**Screening crystals of four elements by effective hole mass**

Among 10 crystals of four elements, we look for one with an effective hole mass of 0.46 mₑ within 0.02 mₑ, calculating the effective hole mass with r2SCAN in VASP for one candidate at a time. Previous calculations already determine the minimum direct gap for every candidate, which the table summarises.

```
candidate	minimum direct gap (eV)
TaInSn2O6 (Fm-3m)	2.295
KAs4IO6 (P6/mmm)	3.498
MgCdHg2Te4 (Pmm2)	0.640
Y3Sc2InN6 (Cm)	1.031
CsLuCdSe3 (Cmcm)	2.668
Zn3Cd5Se4S4 (Cm)	1.230
ScAl2GaN4 (Cm)	3.802
RbMg4As2P (P4/mmm)	1.772
AlCd2AgTe4 (I-42m)	1.381
SrLaInO4 (I4mm)	4.101
```

Earlier results for crystals of four elements show that those with a larger minimum direct gap mostly have a larger effective hole mass. This guides the choice of candidates. The search starts at KAs4IO6, whose effective hole mass is 0.94 mₑ. Since the result is too high, the next candidate has a smaller minimum direct gap. We choose CsLuCdSe3 (2.668 eV) and obtain 0.52 mₑ. A linear estimate from the last two results places the target near a minimum direct gap of 2.549 eV. The nearest remaining candidate is TaInSn2O6 (2.295 eV), which yields 0.47 mₑ. With this value within the tolerance, the search has found its crystal after three runs.